Which of 9 films with (001) faces has an electron affinity of 2.876 eV, within 0.090 eV? To find out, we calculate the electron affinity with PW91 in GPAW, one candidate at a time. For the geometry, an earlier relaxation with PBEsol was used.

The band gap of every candidate is known from previous calculations. Here they are:

```json
[
  {"candidate": "PbTe(001)", "crystal structure": "rock salt", "film": "9.7 Å", "band gap (eV)": 0.839},
  {"candidate": "ZnP2(001)", "crystal structure": "P4_12_12", "film": "9.2 Å", "band gap (eV)": 1.425},
  {"candidate": "MnWO4(001)", "crystal structure": "P2/c", "film": "7.5 Å", "band gap (eV)": 0.683},
  {"candidate": "MnO2(001)", "crystal structure": "rutile", "film": "5.7 Å", "band gap (eV)": 0.167},
  {"candidate": "SnO2(001)", "crystal structure": "rutile", "film": "8.0 Å", "band gap (eV)": 0.621},
  {"candidate": "Ti2SO3(001)", "crystal structure": "–", "film": "9 Å, S at the surface", "band gap (eV)": 1.997},
  {"candidate": "TeO2(001)", "crystal structure": "–", "film": "9 Å, Te at the surface", "band gap (eV)": 2.437},
  {"candidate": "Si(001)", "crystal structure": "diamond", "film": "5.4 Å, H-capped", "band gap (eV)": 2.016},
  {"candidate": "ZrTiO4(001)", "crystal structure": "P2/c", "film": "12.7 Å", "band gap (eV)": 2.270}
]
```

The choice is guided by a pattern seen earlier in films with (001) faces. Those whose band gap is larger mostly have a smaller electron affinity.

MnO2(001) goes first, and its electron affinity comes out at 5.557 eV. The result is above the target, so we turn to a crystal with a larger band gap, namely ZrTiO4(001) (2.270 eV), which gives 3.862 eV. That is too high, so the next pick has a larger band gap: TeO2(001), at 2.437 eV. It gives 2.880 eV. This is the crystal we were looking for.